This entry follows a search among 11 crystals of space group Pmn2_1 for a band gap of 0.576 eV, to within 0.100 eV. Each candidate was calculated in turn with PBE in GPAW. The crystal structures were relaxed beforehand with PBEsol, a different method from the one used for the values here.

We already know the mean atomic mass for all candidates, as shown below.

| candidate | mean atomic mass (u) |
|---|---|
| GeSn2C | 81 |
| CuAg2Sn | 99 |
| ZnHgS2 | 83 |
| GaInP2 | 62 |
| Li2CdGeO4 | 33 |
| YTi2AuO6 | 48 |
| ZnCu2SiS4 | 44 |
| ZrTiO4 | 34 |
| MnGaFeBi | 97 |
| GaAlN2 | 31 |
| AlCd2AgS4 | 61 |

Earlier data on crystals of space group Pmn2_1 point the way here. Those with a higher mean atomic mass mostly show a smaller band gap.

1. A first calculation for ZrTiO4 yields a band gap of 3.189 eV.
2. Above the target, so the search turns to a higher mean atomic mass. For MnGaFeBi, with a mean atomic mass of 97 u, the result is 0.000 eV.
3. Drawing a straight line through the two most recent results gives a mean atomic mass of roughly 86 u. Among those left, ZnHgS2 (83 u) is nearest, and its result is 0.621 eV.

This crystal meets the target of 0.576 eV and is the one we wanted. The search took three runs.